Data on crystals that contain antimony: selection by Fermi velocity

Which of 9 crystals that contain antimony has a Fermi velocity of 10.1 ×10⁵ m/s, within 0.3 ×10⁵ m/s? The Fermi velocity is calculated for one candidate at a time, with SCAN in GPAW. The geometries were taken from an earlier relaxation with r2SCAN.

The candidates are listed below together with their known mean atomic mass.

```
candidate    structure  mean atomic mass (u)
TiSb       zinc blende                 84.81
AlSbAs2          P-4m2                 74.65
TiSb         NiAs type                 84.81
PdSb         NiAs type                114.09
GaSb            P4/mmm                 95.74
TiSb         rock salt                 84.81
InSb            P4/mmm                118.29
GaSb         rock salt                 95.74
TiSb          P6_3/mmc                 84.81
```

The choice was guided by earlier results for crystals that contain antimony, in which the Fermi velocity is mostly higher where the mean atomic mass is higher.

The calculation for the first candidate, AlSbAs2, yields 5.3 ×10⁵ m/s.

With the result too low, GaSb (P4/mmm) is taken next, as its mean atomic mass of 95.74 u is higher. It gives 10.2 ×10⁵ m/s.

The target 10.1 ×10⁵ m/s is thereby met, so this crystal was taken as the one looked for.